### Selecting from crystals that contain strontium by elastic constant C11

Which of 12 crystals that contain strontium has an elastic constant C11 of 322.6 GPa, within 9.0 GPa? The search answers this by calculating one candidate at a time with MACE-MPA-0 in MACE 0.3.16. Previous calculations provide the formation energy of all candidates. The table below lists them.

```
candidate          structure  formation energy (eV/atom)
SrCdSn2O6                 R3                     -1.9812
Sr3Al2O6              I4/mmm                     -3.0385
Sr3SiO                 Pm-3m                     -1.3525
Sr2ZrHfO6             P4/mmm                     -3.4353
SrHfO3      cubic perovskite                     -3.5229
BaSrRuO4                I4mm                     -2.1691
Sr2TiMoS6               I4/m                     -1.2646
SrTiRu2Si2              P4mm                     -0.4858
SrMnCoAs2              I-4m2                     -0.6094
Sr2HfTaO6             P4/mmm                     -3.2552
Sr2ZrTiO6             P4/mmm                     -3.3052
Sr3Rh2O7              I4/mmm                     -1.9294
```

Within crystals that contain strontium, the elastic constant C11 is mostly lower where the formation energy is higher. This rule from earlier results directs the search. A first calculation for Sr2ZrTiO6 yields an elastic constant C11 of 286.8 GPa. This is below the target. The next crystal is SrHfO3, whose formation energy of -3.5229 eV/atom is lower. It gives 333.0 GPa. A linear estimate gives about -3.4739 eV/atom for the formation energy. Among the remaining crystals, Sr2ZrHfO6 at -3.4353 eV/atom is nearest. It gives 324.2 GPa. This value is close enough to the target. No further crystal is checked.